Among 16 crystals of space group R3m, we seek one with a density of 5.95 g/cm³ within 0.20 g/cm³. The calculations use LDA as implemented in CP2K, one candidate at a time. We list the candidates together with their known mean atomic masses.

```
candidate   mean atomic mass (u)
InPO3                         39
ScGeBiTe4                    120
CdSnP2                        73
ZrTiTe2N                      82
MgMnS2                        36
Sc2Ge2Te5                     97
Ge2Bi2Te5                    133
Mg4SnTe4Se                    81
Si3GeSn2C4                    44
HgZnTe2                      130
Al3GaAsP3                     40
InGeSbTe4                    117
MnBi2Te2S2                   113
GeSb2Te3Se                   111
Al5BiSb4                      83
MgCd4Te5                     111
```

Earlier results for crystals of space group R3m show that a higher mean atomic mass mostly goes with a higher density. This trend guides the choice of candidates.

The search begins with ScGeBiTe4. Its density is 6.82 g/cm³. The result is too high. We therefore pick a crystal with a lower mean atomic mass: Sc2Ge2Te5, at 97 u. It gives 5.92 g/cm³. This lies within the tolerance, so this crystal is the one looked for.